Tuning the mean nearest-neighbour distance of Ta5NbC3 (Cm) by biaxial strain in the (100) plane

The question is which biaxial strain in the (100) plane gives Ta5NbC3 (Cm) a mean nearest-neighbour distance of 2.1791 Å, within 0.0020 Å. It was answered by calculations with r2SCAN in the unnamed code. Calculations are available only at the following settings: -3, -2, -1 and 0 %.

A first calculation at 0 % yields 2.1883 Å. The value so far is too high. Since stretching a crystal usually moves its atoms apart, the next setting to try is -1 %, which gives 2.1779 Å. This is within the tolerance of the target, so the search stops here after two runs. An interpolation between the runs puts the point where the value equals 2.1791 Å at about -0.88 %.